This search looks for the pressure that brings the volume per atom of ZrHf2TiN4 (Cmmm) to 10.679 Å³ within 0.010 Å³, using VASP 6.6.1 with PBEsol. Only the following settings are available for runs: 0, 2, 4 and 8 GPa.

The first run, at 0 GPa, gives 10.974 Å³. The current result is too high. It is known that pressure lowers the volume per atom, so the search continues with 2 GPa. This gives 10.898 Å³. Going by a straight line through the two latest results, the target should be at roughly 7.8 GPa. So we take 8 GPa, the nearest available, and obtain 10.685 Å³. The result falls within the tolerance, which completes the search.